At which pressure does the lattice parameter a of Ti3NiSi4 (Pm) reach 4.920 Å, within 0.001 Å? Calculations with PET-OMat-S in UPET 0.3.1 answer this. The choice is limited to 0, 2.5, 5 and 7.5 GPa, since these are the only settings at which runs can be made.

Starting at 0 GPa, the calculation gives 4.945 Å. It is known that pressure usually shortens the lattice parameters. As the value obtained so far is too high, the search moves to 5 GPa, and the result there is 4.933 Å. The result approached the target but fell short, so the search continues at 7.5 GPa, which gives 4.920 Å. This is within the tolerance of the target, so the search ends after three runs.